A search over single layers that contain selenium for a given in-plane Young's modulus

Among 14 single layers that contain selenium, I looked for one with an in-plane Young's modulus of 28 N/m to within 2 N/m. The calculations were done with r2SCAN in the unnamed code, one candidate at a time.

The table below lists the mean nearest-neighbour distance for each candidate, taken from earlier calculations.

```
candidate   mean nearest-neighbour distance (Å)
InSe                                       2.65
PtSe2                                      2.51
In2SeS                                     2.59
W3Te5Se                                    2.64
SiSn3Se4S4                                 2.50
SnSeS                                      2.63
GaSe                                       2.45
SiSnSe2S2                                  2.44
ZrHf2SeS5                                  2.56
W3Te2Se4                                   2.58
WSeS                                       2.45
Bi2Se3                                     2.77
InBiSe3                                    2.78
ZrHf2Se3S3                                 2.59
```

For single layers that contain selenium, earlier results suggest that the mean nearest-neighbour distance and the in-plane Young's modulus mostly move in opposite directions: a larger mean nearest-neighbour distance tends to mean a lower in-plane Young's modulus. I chose the candidates with this in mind.

First came GaSe. Its in-plane Young's modulus came out at 77 N/m.

The value is too high, so the next choice was InSe, whose mean nearest-neighbour distance is larger at 2.65 Å. It came out at 53 N/m.

Since the result is above the target, I moved to a larger mean nearest-neighbour distance and took Bi2Se3 (2.77 Å), which gave 27 N/m.

With 27 N/m, Bi2Se3 meets the target of 28 N/m. In all, this took three runs.